Calculations with SevenNet-l3i5 in SevenNet are used to find a biaxial strain in the (001) plane for Si2GeSnO8 (Imm2). At that setting, the strain normal to the plane should equal 1.24 % within 0.10 %. The choice of setting is limited. A run can be made at -2, -1, +1 and +2 % only.

We begin at +1 %. The result is −0.55 %.

The current value is too low. We recall that a crystal that is stretched in a plane usually gets thinner across it. This points to −2 % as the next setting, and the calculation gives 1.26 %. This is within the tolerance. No further run is needed.